Using PBEsol in VASP 6.6.1, we look for the biaxial strain in the (001) plane at which GeO2 (C222_1) has a minimum direct gap of 3.511 eV, give or take 0.006 eV. Runs are limited to -2, -1, 0, +1 and +2 %, and no other setting can be chosen.

We start at 0 % and obtain 3.463 eV. This is below the target, and one run does not show which way to go, so a second run is made at +2 %. It gives 3.395 eV.

A linear estimate based on the last two runs points to about -1.4 %. At -1 %, the closest setting available, we obtain 3.491 eV. A straight line through the last two runs reaches the target at about -1.6 %. The nearest setting available is -2 %, which gives 3.515 eV. The result is within the tolerance, which ends the search.

Here is the full list of runs, kept in the same order as they were made.

| strain (%) | minimum direct gap (eV) |
|---|---|
| 0 | 3.463 |
| 2 | 3.395 |
| -1 | 3.491 |
| -2 | 3.515 |